### Locating the share of Hf replaced by Ti at which Hf3Te2 (I4/mmm) attains a target density of states near the Fermi level

The aim is to find the share of Hf replaced by Ti at which the density of states near the Fermi level of Hf3Te2 (I4/mmm) reaches 0.703 states/eV per atom, within 0.006 states/eV per atom. This is determined by a series of rVV10 calculations in the unnamed code. Calculations are available only at the following settings: 0, 3.7, 6.67 and 16.67 %.

At 16.67 %, the initial calculation yields 0.720 states/eV per atom. The first run lay at the limit of the available settings, and its value is too high. Of the settings left, 3.7 % is taken next. The result is 0.649 states/eV per atom.

With the target bracketed by the runs at 3.7 % and 16.67 %, the calculation is repeated at 6.67 %, which lies in between, and gives 0.690 states/eV per atom. The settings 6.67 % and 16.67 % are neighbours, and the target of 0.703 states/eV per atom lies between their results, but neither result is within the tolerance. The closer of the two is 6.67 %, with 0.690 states/eV per atom. A linear interpolation between them reaches the target at about 11.0 %.